# Adjusting the mean nearest-neighbour distance of Ge (diamond) by strain along [110] under uniaxial stress

Using Tersoff in LAMMPS, we look for the strain along [110] under uniaxial stress at which Ge (diamond) reaches a mean nearest-neighbour distance of 2.4292 Å, allowing a deviation of 0.0010 Å. The calculations can only be run at the following settings: -3.6, -2.4, -1.2 and 0 %.

We start at 0 % and obtain 2.4494 Å. As stretching a crystal usually moves its atoms apart, and the present value is too high, the search moves towards -1.2 %. With this setting we obtain 2.4386 Å.

A linear estimate based on the last two runs places the target at roughly -2.2 %. At -2.4 %, the closest setting we can use, the result is 2.4288 Å. This is within the tolerance of the target, so the search ends here.

The following table summarises the runs made, keeping the order in which they were done.

```
strain (%)	mean nearest-neighbour distance (Å)
0	2.4494
-1.2	2.4386
-2.4	2.4288
```